This memo tracks a search: for SiGeSn (Cm), what biaxial strain in the (100) plane brings the density to 4.631 g/cm³ within 0.004 g/cm³? Each run uses GFN1-xTB in tblite 0.8.0. The choice is restricted to the settings we can actually run, which are 0, +0.8, +1.6 and +2.4 %.

At 0 %, the first result is 4.712 g/cm³. So far the result is too high. We know that stretching a crystal usually lowers its density, so that points to +1.6 % as the next setting. It gives 4.656 g/cm³.

From the last two runs, a linear estimate lands at about +2.31 %. The closest setting we can use is +2.4 %. Result: 4.632 g/cm³. Close enough to the target of 4.631 g/cm³, so we are done after three runs.